At which pressure does ScVSi2 (Pmma) reach a lattice parameter b of 7.0171 Å, within 0.0040 Å? This is answered with PBE calculations in VASP. Only the settings 0, 2.5, 5 and 7.5 GPa are available for calculation.

A first calculation at 0 GPa gives 7.0744 Å. The last result was too high. The relevant physical fact is that pressure usually shortens the lattice parameters. Accordingly, 2.5 GPa was chosen next. This run gave 7.0417 Å. From a straight line through the last two results, the target lies at about 4.4 GPa. The next run is at 5 GPa and gives 7.0187 Å. The target is met within the tolerance. The search ends with this run.